At which pressure does the lattice parameter a of CoHSe2 (Cmcm) come to 3.4858 Å, within 0.0070 Å? Calculations with PBEsol in SIESTA answer this. The available settings are limited to 0, 2.5, 5 and 10 GPa, and no runs are possible between or beyond them.

We start at 0 GPa, which gives 3.5555 Å. The value so far is too high. Since pressure usually shortens the lattice parameters, the next run moves to 2.5 GPa, which gives 3.5206 Å.

A straight line through the last two runs reaches the target at about 5.0 GPa. The nearest available setting is 5 GPa, which gives 3.4885 Å. This is within the tolerance, so the search ends here after three runs.